Adjustment of strain along [0001] under uniaxial stress for a prescribed volume per atom of YCl3 (P6_3/m)

Calculations with r2SCAN in VASP were used to determine the strain along [0001] under uniaxial stress at which the volume per atom of YCl3 (P6_3/m) reaches 24.48 Å³, within 0.02 Å³. No settings other than -2.4, -1.6, -0.8 and 0 % were considered in the calculations.

At 0 %, the first run yields 24.12 Å³. The extreme setting used first gave too low a value. Consequently, only the settings on one side were left to be tried, and the run with -1.6 % followed, yielding 24.33 Å³.

The last two runs, joined by a straight line, place the target at about -2.74 %. At -2.4 %, the nearest setting available, 24.47 Å³ is obtained. The deviation from the target is within the tolerance. The search was therefore closed.